## Finding the strain along [110] under uniaxial stress that gives WSi2 (I4/mmm) the wanted uniaxial stress

Goal: the strain along [110] under uniaxial stress that brings the uniaxial stress of WSi2 (I4/mmm) to -4.98 GPa, within 0.90 GPa. Each run is a calculation with PBEsol in VASP 6.6.1. Runs are possible only at the following settings: -2, -1, +1 and +2 %.

I start at +2 %, which gives 8.86 GPa. So far the result is too high. It is known that more stretching needs more tensile stress. That points to -1 % as the next setting, and it gives -4.89 GPa. This meets the target of -4.98 GPa within the tolerance, which ends the search.